## A target formation energy among crystals that contain lead

There are 13 crystals that contain lead to choose from. We want a formation energy of -0.37 eV/atom, with a tolerance of 0.09 eV/atom. GPAW 26.7.0 computes one candidate at a time with PBEsol.

The mean atomic mass is known for all candidates. The table gives it.

```
candidate,structure,mean atomic mass (u)
Pb2OF5,C2/m,65.67
SnPb4Te5,C2/m,158.55
SiGe3Pb2,P3m1,110.06
ZrSnPb2O6,Fm-3m,72.03
CdGePbS4,I-4,74.35
Sr2SnPbO6,I4/m,59.71
CdNiPb8,C222,182.87
Fe2Pb,P6_3/mmc,106.30
SrHfTiPbO6,F-43m,61.72
Fe12SnPbBi2,P-6m2,88.38
Ca2Si3Pb3,P-4m2,98.25
SrSn2PbO6,P4/mmm,62.82
Ca2Ge3Pb3,P-4m2,114.96
```

We limit the rule to crystals that contain lead. For these, earlier results show that a higher mean atomic mass mostly means a higher formation energy. The next candidate is chosen accordingly.

First candidate: SrHfTiPbO6, with a formation energy of -2.87 eV/atom. The value falls short of the target. We pick a higher mean atomic mass. SnPb4Te5 has 158.55 u and yields -0.35 eV/atom. This crystal fits. The search is complete after two runs.